Screening crystals of space group I4/m by minimum optical phonon frequency

Goal: find which of 13 crystals of space group I4/m has a minimum optical phonon frequency of 102 cm⁻¹, within 4 cm⁻¹. We calculate the minimum optical phonon frequency one candidate at a time with PBEsol in the unnamed code. Earlier calculations give the bulk modulus for all candidates, collected in this table.

```
candidate  bulk modulus (GPa)
Ru4W                      336
Sc4InN5                   205
CrNi4                     252
Nb5CN4                    326
Sc4GaN5                   212
Sr2TiNbO6                 179
Ag4TeSe5                   80
Y4ScAs5                    84
Sc5As4Se                   93
Cu4W                      201
HfTi4N4                   249
Sc5GeTe4                   70
Sc4AlN5                   218
```

The choice is guided by earlier results for crystals of space group I4/m, where a higher bulk modulus mostly came with a higher minimum optical phonon frequency.

First candidate: Sc4AlN5, with a minimum optical phonon frequency of 111 cm⁻¹. Since the value exceeds the target, the next candidate is Cu4W, whose bulk modulus is lower at 201 GPa. Its result is 135 cm⁻¹. Not what the rule of thumb predicted: Cu4W is further off. Bulk modulus isn't everything here. On to the next. Since the value exceeds the target, the next candidate is Sc5As4Se, whose bulk modulus is lower at 93 GPa. Its result is 107 cm⁻¹. Linear estimate: a bulk modulus of about 74 GPa. The nearest remaining candidate is Sc5GeTe4 at 70 GPa, which gives 57 cm⁻¹. The linear estimate points to a bulk modulus of about 91 GPa. Closest among the rest is Y4ScAs5, with 84 GPa. Result: 100 cm⁻¹. Y4ScAs5 meets the target with 100 cm⁻¹, after five runs.